Tuning the lattice parameter b of WMoSe4 (single layer) through the share of Se replaced by Te

At which share of Se replaced by Te does the lattice parameter b of WMoSe4 (single layer) reach 5.885 Å, to within 0.020 Å? Calculations with Stillinger-Weber in LAMMPS 22 Jul 2025 answer the question. The available runs cover 0, 25, 50, 75 and 100 % and nothing in between.

Starting from 100 %, the calculation gives 6.191 Å. An extreme setting was tried first, and the result was too high. The settings on the far side of it do not exist, so the search turns to 50 %. This run gives 5.940 Å. The result is closer, but not yet at the target, so we continue to 25 % and get 5.834 Å. Between 25 % and 50 %, neighbours among the available settings, the results bracket the target of 5.885 Å without either landing inside the tolerance. 25 % comes closest, at 5.834 Å. Linear interpolation places the target at about 37 %.